**Locating a required work function among films with (101) faces that contain oxygen**

Find, among 12 films with (101) faces that contain oxygen, one with a work function of 3.48 eV within 0.08 eV. Each candidate is calculated in turn with PBEsol in VASP 6.6.1. From earlier calculations, the candidates have the following values of mean nearest-neighbour distance.

```
candidate     crystal structure                    film  mean nearest-neighbour distance (Å)
Cu3SeO2(101)                  –  8 Å, Se at the surface                               1.9666
Ag3SeO2(101)                  –  8 Å, Se at the surface                               2.1342
Sm2TeO2(101)             I4/mmm                   3.8 Å                               2.3538
HfWO4(101)               P4/mmm                  11.4 Å                               2.0713
Cu3SO2(101)                   –   8 Å, S at the surface                               1.9421
Sm2SbO2(101)             I4/mmm                   3.7 Å                               2.3834
AgO(101)               P4_2/mmc                  11.1 Å                               2.0653
WO3(101)                 P4/ncc                  11.0 Å                               1.7945
Gd2BiO2(101)             I4/mmm                   3.7 Å                               2.3607
TlNi2SO(101)                  –   7 Å, O at the surface                               2.1248
Ag3NO2(101)                   –   8 Å, N at the surface                               2.0400
Ce2BiO2(101)             I4/mmm                   7.6 Å                               2.4248
```

For films with (101) faces that contain oxygen, earlier results show that those with a larger mean nearest-neighbour distance mostly have a smaller work function, so the choice follows mean nearest-neighbour distance.

Calculating HfWO4(101) first yields a work function of 3.85 eV. Since the value is too high, Ag3SeO2(101) follows, its mean nearest-neighbour distance being larger at 2.1342 Å. It yields 5.20 eV. Ag3SeO2(101) goes the wrong way, contrary to the rule of thumb. So mean nearest-neighbour distance is not the whole story. We go on. Since the value is too high, Ce2BiO2(101) follows, its mean nearest-neighbour distance being larger at 2.4248 Å. It yields 2.11 eV. Linear estimate from the last two results: a mean nearest-neighbour distance of about 2.2960 Å. The closest remaining candidate is Sm2TeO2(101), at 2.3538 Å. It gives 3.71 eV. The last two results, on a straight line, meet the target at a mean nearest-neighbour distance of about 2.3640 Å. Nearest among those left: Gd2BiO2(101), 2.3607 Å, giving 3.44 eV. This is the crystal sought, found after five runs.